### Finding the pressure at which CsO2 (I4/mmm) reaches a given Fermi velocity

To find the pressure that gives CsO2 (I4/mmm) a Fermi velocity of 1.218 ×10⁵ m/s within 0.010 ×10⁵ m/s, I ran PBEsol calculations in VASP 6.6.1. Settings other than 0, 2, 4 and 6 GPa cannot be run.

The first setting is 0 GPa. The result is 1.015 ×10⁵ m/s. With the first run at the limit of the range giving a value that was too low, every remaining setting lies on one side of it. Next in line was 2 GPa, which gave 1.114 ×10⁵ m/s.

The last two runs give a linear estimate of about 4.1 GPa. The next run is at 4 GPa, the nearest setting, and gives 1.180 ×10⁵ m/s. A linear estimate through the last two runs gives about 5.2 GPa. 6 GPa is the nearest setting there, with 1.215 ×10⁵ m/s. This meets the target of 1.218 ×10⁵ m/s within the tolerance, and the search stops after four runs.